This section identifies which of 15 crystals of space group P-4m2 has a bulk modulus of 87 GPa, within 6 GPa. The bulk modulus is calculated for one candidate at a time with PET-MAD-S 1.6 in UPET. Values of volume per atom for the candidates, obtained in earlier calculations, are collected in the table below.

| candidate | volume per atom (Å³) |
|---|---|
| Ca2Ga3Pb3 | 25.30 |
| Zr2CuAuSi4 | 16.34 |
| Al3Ga3Cd2 | 18.16 |
| RhIrMo6 | 15.26 |
| MoSiC2 | 11.68 |
| Zn2PbP2 | 19.84 |
| AlGa3P4 | 20.30 |
| Al3Ga3Cu2 | 14.76 |
| In2SbP | 30.06 |
| In3AgSb2Te2 | 34.53 |
| CsZrCuN2 | 19.90 |
| Cd2TeSe | 32.02 |
| Al3Ga3Ag2 | 16.54 |
| ZrTa5Au2 | 18.14 |
| Nb5VSn2 | 18.14 |

In earlier work on crystals of space group P-4m2, crystals with a larger volume per atom were mostly found to have a lower bulk modulus. The search uses this tendency to select candidates.

The initial calculation, for In2SbP, yields 52 GPa. The value lies below the target. The search therefore moves to Ca2Ga3Pb3, with a smaller volume per atom of 25.30 Å³, and obtains 41 GPa. Against the expected trend, Ca2Ga3Pb3 gives a result further from the target. The volume per atom is evidently not the only factor, and the search goes on. As the result falls short of the target, the next candidate has a smaller volume per atom. This is Zn2PbP2, at 19.84 Å³, which gives 70 GPa. Joining the two latest results by a straight line gives a volume per atom of roughly 16.64 Å³ for the target. Among those left, Al3Ga3Ag2 (16.54 Å³) is nearest, and its result is 82 GPa. The result matches the target of 87 GPa within the tolerance, so this is the crystal that was looked for.